### Search over biaxial strain in the (010) plane for a target volume per atom in ZrVW (Imma)

Search log for ZrVW (Imma): which biaxial strain in the (010) plane gives a volume per atom of 17.322 Å³, with a tolerance of 0.020 Å³? Each point is a PET-OMAD-S calculation in UPET. Runs can be done at -1.2, 0, +1.2 and +2.4 % only.

The search starts at 0 %, which gives 17.038 Å³.

Because stretching a crystal usually gives it more volume, a value that is too low means stepping toward +1.2 %. Result: 17.171 Å³.

Fitting a straight line to the last pair of runs points to about +2.6 %. At +2.4 %, the nearest setting on offer, the result is 17.318 Å³.

This meets the tolerance. Search finished.

All runs described above are listed below in the order they were made.

| strain (%) | volume per atom (Å³) |
|---|---|
| 0 | 17.038 |
| 1.2 | 17.171 |
| 2.4 | 17.318 |